**Selecting a crystal from the crystals that contain mercury by its longitudinal speed of sound**

To find a crystal among 13 crystals that contain mercury with a longitudinal speed of sound of 3.642 km/s (within 0.050 km/s), candidates were calculated one after another at the Stillinger-Weber level using LAMMPS 22 Jul 2025. The following table lists the mean atomic mass, already known, for each of the candidates.

```json
[
  {"candidate": "CdHg4Te4Se", "structure": "P1", "mean atomic mass (u)": 150.4},
  {"candidate": "Cd3Hg3SeS5", "structure": "P3m1", "mean atomic mass (u)": 98.2},
  {"candidate": "Cd4HgTe3Se2", "structure": "Imm2", "mean atomic mass (u)": 119.1},
  {"candidate": "Cd2HgSeS2", "structure": "P3m1", "mean atomic mass (u)": 94.8},
  {"candidate": "ZnCd4HgTe3Se3", "structure": "Cm", "mean atomic mass (u)": 111.3},
  {"candidate": "Hg2SeS", "structure": "Pmn2_1", "mean atomic mass (u)": 128.1},
  {"candidate": "Cd2HgTe2Se", "structure": "Imm2", "mean atomic mass (u)": 126.6},
  {"candidate": "Hg4TeS3", "structure": "I-42m", "mean atomic mass (u)": 128.3},
  {"candidate": "Cd2Hg3Te4Se", "structure": "Imm2", "mean atomic mass (u)": 141.6},
  {"candidate": "Zn4Hg4Te5S3", "structure": "P3m1", "mean atomic mass (u)": 112.4},
  {"candidate": "Zn2Hg2SeS3", "structure": "R3m", "mean atomic mass (u)": 88.4},
  {"candidate": "Hg4Te3Se", "structure": "R3m", "mean atomic mass (u)": 158.0},
  {"candidate": "Zn5Hg3S8", "structure": "Pm", "mean atomic mass (u)": 74.1}
]
```

The choice among the candidates is guided by earlier results for crystals that contain mercury, in which a higher mean atomic mass mostly came with a lower longitudinal speed of sound.

1. We began with Zn5Hg3S8, whose longitudinal speed of sound comes out as 4.697 km/s.
2. The value lies above the target, and the next candidate, Cd4HgTe3Se2, has a higher mean atomic mass of 119.1 u. It yields 3.458 km/s.
3. On a linear estimate, the target should be met at a mean atomic mass near 112.4 u. Zn4Hg4Te5S3, with a mean atomic mass of 112.4 u, is the nearest of the remaining crystals and gives 3.573 km/s.
4. On a linear estimate from the two most recent results, the target corresponds to a mean atomic mass near 108.4 u. The closest remaining candidate is ZnCd4HgTe3Se3, at 111.3 u. Its result is 3.639 km/s.

As this value agrees with 3.642 km/s within the tolerance, this is the crystal sought, and the search ends here.